**Screening crystals that contain tantalum by density**

The task is to find, among 15 crystals that contain tantalum, one with a density of 5.62 g/cm³ within 0.30 g/cm³. Candidates are calculated one after another using PET-OMat-S in UPET.

The table below lists the mean atomic mass of each candidate, which is already known.

| candidate | structure | mean atomic mass (u) |
|---|---|---|
| Ta2Nb2CN2 | Pmm2 | 84.0 |
| TaNbSb2As2 | Cm | 111.2 |
| TaAl5 | P6_322 | 52.6 |
| Ta2MoSiN2 | Amm2 | 85.7 |
| TaFe | Cmmm | 118.4 |
| Ta2V | I4/mmm | 137.6 |
| TaCr2WN2 | P4mm | 82.8 |
| HfTaNbC3 | Imm2 | 81.4 |
| TaNb4C5 | C2/m | 61.3 |
| TaNbGaCo3 | P-6m2 | 86.7 |
| TaNbVC3 | C2/m | 60.1 |
| TaVSb2O10 | Amm2 | 45.4 |
| TaS4 | P4/mcc | 61.8 |
| TaAlRu2 | P4/mmm | 102.5 |
| Ba2TaBiO6 | Fm-3m | 76.1 |

Previous work on crystals that contain tantalum shows that a higher mean atomic mass mostly comes with a higher density, which gives us a sensible order in which to try the candidates.

1. First, TaVSb2O10 is calculated, giving a density of 4.59 g/cm³.
2. This is too low, so the next candidate should have a higher mean atomic mass: TaAl5, with 52.6 u. It gives 5.36 g/cm³.

That matches the target of 5.62 g/cm³ within the tolerance, and the search is complete after two runs.